### Reaching a wanted volume per atom in RuSi (CsCl type): a scan of the biaxial strain in the (001) plane

For RuSi (CsCl type), the biaxial strain in the (001) plane is varied until the volume per atom reaches 13.00 Å³ within 0.03 Å³, with each run calculated by RPBE in VASP. The choice is limited to -1, 0, +1 and +2 %, because runs were possible only at these settings.

The first run, at 0 %, gives 12.82 Å³. Up to this point the value was too low. It is known that stretching a crystal usually gives it more volume, so the search moved to +2 % and obtained 13.20 Å³.

A linear estimate from the last two runs puts the target at about +0.9 %, so the next run is at +1 %, the nearest setting available. It gives 13.01 Å³. The result lies close enough to 13.00 Å³ to count as a match, and the search stopped here.